# Which biaxial strain in the (001) plane brings LaCuSO (P4/nmm) to the target volume per atom?

This part looks for the biaxial strain in the (001) plane that gives LaCuSO (P4/nmm) a volume per atom of 16.03 Å³, within 0.03 Å³. All runs use PBEsol in VASP 6.6.1. We can only run the calculation at -2, -1, 0, +1 and +2 %.

At 0 %, the first run gives 16.23 Å³.

The value so far is too high. Since stretching a crystal usually gives it more volume, the next setting to try is -1 %, which gave 16.08 Å³.

That moved in the right direction, though not far enough. The next run is at -2 %, further on, and gives 15.93 Å³.

This one does not resolve. The target, 16.03 Å³, falls between the results for the neighbouring settings -2 % and -1 %, and both are outside the tolerance. -1 % is the closer of the two, giving 16.08 Å³. A straight-line estimate places the target at about -1.3 %.

To keep things easy to follow, all runs are collected below in the order they were done.

| strain (%) | volume per atom (Å³) |
|---|---|
| 0 | 16.23 |
| -1 | 16.08 |
| -2 | 15.93 |